The question for this entry: at which share of Se replaced by Te does the mean nearest-neighbour distance of GeSn2Se6 (single layer) reach 2.767 Å, within 0.010 Å? We answer it with r2SCAN calculations in GPAW 26.7.0. Only 0, 16.7, 66.7, 83.3 and 100 % are available as settings for a run.

A first calculation at 16.7 % yields 2.660 Å. Below target. To learn which way the value moves, we run at 83.3 % as well and obtain 2.800 Å. From the last two runs, a straight line predicts the target at roughly 68 %. The nearest setting on offer is 66.7 %. It yields 2.761 Å. That is within the tolerance, so the search ends here.